For BN (wurtzite), the lattice parameter a depends on the pressure. This search finds the pressure that gives a lattice parameter a of 2.530 Å, within 0.001 Å. The calculations are done with GFN1-xTB in tblite 0.8.0. Only the settings 0, 2, 4 and 8 GPa are available for runs.

Run one uses 0 GPa. It yields 2.546 Å.

The value so far is too high. Since pressure usually shortens the lattice parameters, the next setting is taken from the side this points to. That setting is 4 GPa. It gives 2.538 Å.

A straight line through the last two runs reaches the target at about 8.0 GPa. The nearest available setting is 8 GPa. The run at 8 GPa gives 2.529 Å.

With 2.529 Å, the run at 8 GPa satisfies the target. No further runs are needed. The search used three runs.